Calculations with RPBE in GPAW determine at which biaxial strain in the (111) plane the band gap of SrTiO3 (cubic perovskite) comes to 1.899 eV within 0.005 eV. We relax all crystal structures with r2SCAN before these calculations. The available settings are limited to -4.5, -3, -1.5 and 0 %.

The first run, at 0 %, gives 1.942 eV. Because the first run already sits at the end of the available range and its result is too high, the search continues on the one remaining side with -1.5 %, which yields 1.934 eV.

The value moves toward the target but does not reach it. We go further, to -3 %, and obtain 1.901 eV. This lies within the tolerance of the target, and the search ends here.